**Using biaxial strain in the (10-10) plane to adjust the in-plane stress of MgCdSeS (P3m1)**

The goal is an in-plane stress of -0.80 GPa for MgCdSeS (P3m1), with a tolerance of 0.20 GPa. We vary the biaxial strain in the (10-10) plane and calculate each case with vdW-DF-cx in SIESTA. Runs can only be made at -2.4, -1.2, +1.2 and +2.4 %.

The first run, at +1.2 %, gives 0.80 GPa.
Here the result is too high. Since more stretching needs more tensile stress, we can tell where to look rather than guess. The next run uses -1.2 %, and it yields -0.78 GPa.
The result lies within the tolerance, so no further runs are needed.